**Finding the biaxial strain in the (001) plane that gives Mg3Ru2 (P4_132) a chosen in-plane stress**

We want the in-plane stress of Mg3Ru2 (P4_132) at −1.237 GPa, within 0.100 GPa. Calculations with PET-OMAD-S in UPET tell us which biaxial strain in the (001) plane achieves this. We restrict the search to -1, -0.5, +0.5 and +1 %, since these are the only settings at which a run is possible.

We start with −0.5 % and obtain −0.905 GPa.

The last value is too high, and more stretching needs more tensile stress. So we step to −1 %, where the calculation returns −1.297 GPa.

We are now within the tolerance, so no further run is needed. The search takes two runs in total.